Which value of the strain along [010] under uniaxial stress gives Sc2GeTe2Se2 (Imm2) the wanted uniaxial stress

Using PET-OMAD-S in UPET, we searched for the strain along [010] under uniaxial stress at which Sc2GeTe2Se2 (Imm2) has a uniaxial stress of 1.30 GPa, within 0.10 GPa. Only -1, -0.5, +0.5 and +1 % are available as settings for the runs.

The first run, at −1 %, gives −1.33 GPa.
The current result is too low. Because more stretching needs more tensile stress, the search moved to +0.5 %, which gave 0.70 GPa.
The linear estimate is +0.94 %. The nearest setting we can use is +1 %. It gives 1.33 GPa.
This lies within the tolerance, which ends the search after three runs.